Task: find the pressure at which the shortest interatomic distance of GaSb (zinc blende) reaches 2.583 Å, within 0.009 Å. Calculations use PBE in the unnamed code. The available settings are limited to -2, -1, 0, 0.3, 0.7, 3, 5, 7.5 and 10 GPa, and no runs are possible in between.

Starting at 0 GPa, the result is 2.691 Å. The result so far is too high, and pressure usually brings the atoms closer together. On that basis the search continues with 0.3 GPa, which returns 2.685 Å. The last two runs, joined by a straight line, point to roughly 5.40 GPa. Run at 5 GPa: 2.611 Å. By a linear estimate the target lies at about 6.78 GPa. The nearest setting, 7.5 GPa, is run next and gives 2.581 Å. This is within tolerance of the target, and the search ends.